This section searches for the share of Si replaced by Ge at which Si2N2O (Cmc2_1) has a formation energy of -1.09 eV/atom, within 0.06 eV/atom. The runs use LDA in the unnamed code. Results are available for 0, 25, 50, 75 and 100 %, and nowhere in between.

A first calculation at 100 % yields -0.81 eV/atom. A first run at the edge of the range gave a value that was too high. Because settings remain on one side only, 50 % is tried next. It gives -1.39 eV/atom. Following a straight line through the last two points, the target should be reached near 76 %. At 75 %, the closest available setting, the result is -1.10 eV/atom. That result is close enough to -1.09 eV/atom, and the search stops after three runs.